### BiSbTe3 (single layer): finding the share of Te replaced by Se that gives a chosen electron affinity

For BiSbTe3 (single layer), the electron affinity depends on the share of Te replaced by Se. Runs with HSE06@PBE in GPAW are used to find where it equals 4.23 eV, within 0.03 eV. The structures used here come from an earlier relaxation with r2SCAN. Calculations can be run only at the settings 0, 33.3, 50, 83.3 and 100 %.

We begin at 33.3 %. The result is 4.49 eV. With the value above the target, a probe at 83.3 % follows. It returns 4.78 eV. The direction was wrong, so the search reverses. The run at 0 % gives 4.22 eV. This value is close enough to the target of 4.23 eV. No further run is needed.